# A hunt through crystals of space group Pmm2 for a given maximum zone-centre phonon frequency without LO shift

This search runs through 15 crystals of space group Pmm2, one r2SCAN calculation in the unnamed plane-wave code at a time, until a maximum zone-centre phonon frequency without LO shift of 755.2 cm⁻¹, within 20.0 cm⁻¹, turns up. The following table collects the volume per atom of each candidate, as known from earlier calculations.

\begin{tabular}{lr}
\hline
candidate & volume per atom (Å³) \\
\hline
Ca2TiSnO6 & 12.512 \\
Al2In2P3N & 19.960 \\
Ga6Sb3AsP2 & 24.753 \\
Ga2In2AsP3 & 23.522 \\
KLaSn2O6 & 13.379 \\
Zn3CdTe4 & 30.123 \\
Ba2TaBiO6 & 17.666 \\
Ga6Sb5P & 27.233 \\
NbVN2 & 9.728 \\
AlInAsP & 24.184 \\
AlTlAsP & 24.975 \\
AgIrW2 & 15.375 \\
PtIrWMo & 14.969 \\
Ba2SrTi3O9 & 12.621 \\
AlGaSbAs & 25.902 \\
\hline
\end{tabular}

Among crystals of space group Pmm2, a larger volume per atom mostly goes with a lower maximum zone-centre phonon frequency without LO shift, according to earlier results. The search uses this to pick its next candidate. We begin with Ga6Sb3AsP2, which gives 338.0 cm⁻¹. The result falls short. The next candidate, Ba2SrTi3O9, has a smaller volume per atom of 12.621 Å³ and yields 750.5 cm⁻¹. This crystal fits the target, and the search finishes after two runs.